At what pressure does the change in volume per atom of V3GeN (Cmcm) reach −2.397 %, to within 0.200 %? This question is addressed here by calculations with r2SCAN in the unnamed code. The set of settings at which calculations were possible is limited to 2.5, 5, 7.5 and 10 GPa.

The search begins at 7.5 GPa, where the value obtained is −3.346 %.

The value lies below the target. To establish the direction in which to proceed, a second run is made at 10 GPa, with the result −4.321 %.

A straight line through the preceding two runs meets the target at approximately 5.1 GPa. Since 5 GPa is the nearest setting available, the calculation is made there, giving −2.308 %.

This lies within the tolerance around the target of −2.397 %, and the search ends after three runs.